At which pressure does the density of MoSnS4 (Imma) come to 4.413 g/cm³, within 0.009 g/cm³? I tried to answer this with PBEsol calculations in VASP. I could only run the calculations at 0, 0.5, 1 and 1.5 GPa, so the answer has to come from those settings.

I started at 0 GPa and got 4.347 g/cm³. So far the value was too low. It is well established that pressure raises the density, so the next setting to try was 1 GPa, and it gave 4.474 g/cm³. By a straight line through the last two points, the target should lie around 0.52 GPa. At 0.5 GPa, the nearest setting, the result is 4.412 g/cm³. This is within the tolerance, so the search is over.